Search over strain along [0001] under uniaxial stress for a chosen mean nearest-neighbour distance of ZrNb2V3N6 (P3m1)

The question was at which strain along [0001] under uniaxial stress the mean nearest-neighbour distance of ZrNb2V3N6 (P3m1) would be 2.1093 Å, with a tolerance of 0.0008 Å. It was answered by runs with PET-OMAD-S in UPET. Only the settings -1, 0, +1 and +2 % were open to calculation.

The first run, at 0 %, gave 2.1109 Å.

−1 % was tried next and gave 2.1069 Å. It had been chosen because the value was too high and because stretching a crystal usually moves its atoms apart.

The search ended without a matching setting. Between −1 % and 0 %, which were adjacent, the results bracketed 2.1093 Å without either lying within the tolerance. The nearest value, 2.1109 Å, belonged to 0 %. A straight line through both results crossed 2.1093 Å near −0.4 %.